Question: which of the 9 crystals of three elements reaches a band gap of 1.805 eV, within 0.200 eV? It is answered by calculating one candidate at a time with LAK in VASP 6.6.1. All structures come from an earlier relaxation with PBEsol, a different method.

Each candidate's mean atomic mass is listed here:

| candidate | structure | mean atomic mass (u) |
|---|---|---|
| PdPtSi | Amm2 | 110 |
| La2Ti2O7 | Fd-3m | 44 |
| Sr4S3O | Pm-3m | 58 |
| Zr5Hf2N7 | C2/m | 65 |
| Lu2MgO4 | I4/mmm | 63 |
| Ca2GeO4 | P-3m1 | 31 |
| Ti2SiGe | Pmmm | 49 |
| Cd2SeS | Pmc2_1 | 84 |
| InNiCu | P3m1 | 79 |

Earlier results for crystals of three elements show that those with a higher mean atomic mass mostly have a smaller band gap. This guides the choice of the next candidate.

1. For Ca2GeO4, the first candidate, the calculation gives 4.377 eV.
2. That is too high, so a crystal with a higher mean atomic mass comes next: Lu2MgO4, with a mean atomic mass of 63 u. It gives 4.047 eV.
3. To bring the value down, Cd2SeS is taken next, since its mean atomic mass is higher (84 u). The result is 1.715 eV.

Match found. The search is complete after three runs.